Searching films with (110) faces for a target minimum direct gap

Among 12 films with (110) faces, one with a minimum direct gap of 2.5 eV is sought. The tolerance is 0.1 eV. Candidates are calculated one after the other with PBEsol in the unnamed plane-wave code. The table below shows the mean nearest-neighbour distance for each candidate. These values come from earlier calculations.

| candidate | crystal structure | film | mean nearest-neighbour distance (Å) |
|---|---|---|---|
| Sr2SnO4(110) | Cmce | 13.0 Å | 2.1369 |
| GaAlP2(110) | I-42d | 3.9 Å | 2.2860 |
| LaNiBi(110) | half-Heusler | 4.7 Å | 2.4978 |
| CdPb4Te5(110) | I4/m | 14.2 Å | 2.9909 |
| AlGaInSb2P(110) | C222_1 | 17.2 Å | 2.5573 |
| Cs2PtI2Br4(110) | – | 8 Å, I at the surface | 2.7733 |
| KNaSe(110) | half-Heusler | 7.7 Å | 3.0242 |
| HgTe(110) | zinc blende | 7.0 Å | 2.7717 |
| BaSrBiCl(110) | P4/mmm | 13.2 Å | 3.2189 |
| HfO2(110) | Pca2_1 | 3.6 Å | 1.9724 |
| LaSO(110) | Cmce | 5.4 Å | 2.1472 |
| Mg3ZnO4(110) | P4/mmm | 10.6 Å | 2.0979 |

The candidates are films with (110) faces. For such films with (110) faces, earlier results link a larger mean nearest-neighbour distance with a smaller minimum direct gap in most cases. The choice relies on this link. The opening candidate is Cs2PtI2Br4(110), with a result of 0.9 eV. The result is too low. Next comes LaSO(110), with a smaller mean nearest-neighbour distance of 2.1472 Å. Its value is 2.1 eV. That is too low. The next candidate has a smaller mean nearest-neighbour distance. It is HfO2(110), with a mean nearest-neighbour distance of 1.9724 Å. It gives 4.2 eV. The last two results suggest, on a straight line, a mean nearest-neighbour distance of about 2.1139 Å. The nearest candidate still open is Mg3ZnO4(110) (2.0979 Å). Its result is 2.9 eV. A linear estimate from the last two results points to a mean nearest-neighbour distance near 2.1365 Å. The closest candidate left is Sr2SnO4(110), with 2.1369 Å. Its result is 2.5 eV. The match is found. The search ends here, after five runs.